This section determines the biaxial strain in the (010) plane for which MnFeNiPt (Pmmm) attains a density of 12.38 g/cm³, to within 0.02 g/cm³, using PBEsol calculations in VASP. Runs can be carried out only at -1.5, 0, +1.5 and +3 %, so the answer has to be found among these settings.

The search begins at 0 %, where the result is 12.55 g/cm³.

So far the value is too high. Since stretching a crystal usually lowers its density, the next setting should lie on the side that corrects this, and +3 % was chosen. It gave 12.25 g/cm³.

The last two runs define a straight line that crosses the target at about +1.7 %. Of the available settings, +1.5 % is closest, and it yields 12.39 g/cm³.

The value now agrees with the target of 12.38 g/cm³ within the tolerance, and the search is complete after three runs.